Our question concerns YSe (rock salt): which biaxial strain in the (001) plane yields a Fermi velocity of 7.920 ×10⁵ m/s within 0.030 ×10⁵ m/s? We proceed by running WC calculations in Elk. The geometries used here come from an earlier relaxation with r2SCAN. Since calculations could be done at -2.4, -1.2, 0, +1.2 and +2.4 % only, the question must be answered among these values.

Starting at 0 %, we find 8.163 ×10⁵ m/s. This is too high, and a single run does not tell us which way to move, so a second run is made at +1.2 %. It gives 7.936 ×10⁵ m/s. Since this is within the tolerance of the target value, the search is complete after two runs.